The question was at which pressure the mean nearest-neighbour distance of Sr2TiPbO6 (P4/mmm) comes to 2.157 Å, within 0.001 Å. I answered it by calculations with PBE in GPAW 26.7.0. Runs are possible only at the following settings: 0, 1.5, 3 and 6 GPa.

At 0 GPa, the first calculation gave 2.164 Å.
With the result too high, I relied on the fact that pressure usually brings the atoms closer together. That points towards 3 GPa, which gave 2.151 Å.
Drawing a straight line through the last two results, one arrives at about 1.6 GPa. The closest setting available is 1.5 GPa, and it gave 2.157 Å.
With this result the target is met within the tolerance, after three runs.